### Which of the films with (001) faces that contain oxygen has the wanted electron affinity

Among 11 films with (001) faces that contain oxygen, we look for one whose electron affinity is 3.657 eV, allowing 0.070 eV. Each candidate's electron affinity is calculated in turn using LDA in SIESTA 5.4.2. The crystal structures had been relaxed beforehand with a different method, PBE. From earlier calculations, the band gap of each candidate is already known, and the values are listed below.

| candidate | crystal structure | film | band gap (eV) |
|---|---|---|---|
| ScAlO3(001) | Pnma | 5.0 Å | 3.2 |
| GeO2(001) | rutile | 5.8 Å | 2.0 |
| HfGeO4(001) | I4_1/a | 5.3 Å | 3.1 |
| FeSiO3(001) | C2/c | 5.0 Å | 0.3 |
| HfCdO3(001) | C2/m | 14.1 Å | 2.5 |
| CaSnO3(001) | Pnma | 11.2 Å | 1.2 |
| Ag2SO4(001) | Fddd | 15.3 Å | 1.1 |
| Al4SiO8(001) | C2/m | 14.8 Å | 2.4 |
| YNbO4(001) | P2/c | 8.0 Å | 3.5 |
| SrMoO4(001) | I4_1/a | 9.1 Å | 3.5 |
| ZrSO(001) | P2_13 | 5.7 Å | 2.2 |

Within films with (001) faces that contain oxygen, those with a larger band gap have in earlier results mostly shown a smaller electron affinity, so the band gap serves as a guide when choosing among the candidates.

The search starts with GeO2(001), for which the result is 6.248 eV.

Since the result is above the target, we turn to a crystal with a larger band gap, namely SrMoO4(001) (3.5 eV). It gives 3.677 eV.

We have therefore found the crystal in question and can stop here.